# Searching crystals that contain aluminium for a target bulk modulus

The target is a bulk modulus of 53 GPa, with a tolerance of 6 GPa, among 14 crystals that contain aluminium. Each candidate is calculated in turn with PET-OMat-S in UPET. From earlier calculations, the candidates have the following values of the volume per atom.

```json
[
  {"candidate": "AlGaIn2Sb2As2", "structure": "Pmm2", "volume per atom (Å³)": 29.77},
  {"candidate": "LaNdAl2Si2", "structure": "Imm2", "volume per atom (Å³)": 22.35},
  {"candidate": "MnAl2Ni3", "structure": "P4/mmm", "volume per atom (Å³)": 12.09},
  {"candidate": "LaAlInAu3", "structure": "P2/m", "volume per atom (Å³)": 21.53},
  {"candidate": "Sc3AlIn2N6", "structure": "Cm", "volume per atom (Å³)": 11.55},
  {"candidate": "AlGa4InAs6", "structure": "P3m1", "volume per atom (Å³)": 24.72},
  {"candidate": "Sc2AlInN4", "structure": "P3m1", "volume per atom (Å³)": 13.93},
  {"candidate": "Mn6AlGa", "structure": "Cmmm", "volume per atom (Å³)": 12.41},
  {"candidate": "AlRu2BiO6", "structure": "R3", "volume per atom (Å³)": 11.62},
  {"candidate": "AlGa5Sb6", "structure": "R3", "volume per atom (Å³)": 30.08},
  {"candidate": "Y2Sc2AlInN6", "structure": "Cm", "volume per atom (Å³)": 12.45},
  {"candidate": "Al3In2BN6", "structure": "P1", "volume per atom (Å³)": 11.13},
  {"candidate": "Al2Se3", "structure": "R-3c", "volume per atom (Å³)": 21.07},
  {"candidate": "HfTi3AlN3", "structure": "P-3m1", "volume per atom (Å³)": 12.03}
]
```

Among crystals that contain aluminium, a larger volume per atom has mostly gone with a lower bulk modulus in earlier results, and the search uses this as a guide.

For AlRu2BiO6, the first candidate, the result is 189 GPa.

With the result too high, AlGaIn2Sb2As2 follows, having a larger volume per atom of 29.77 Å³. It gives 47 GPa.

This crystal is the one that was looked for, found after two runs.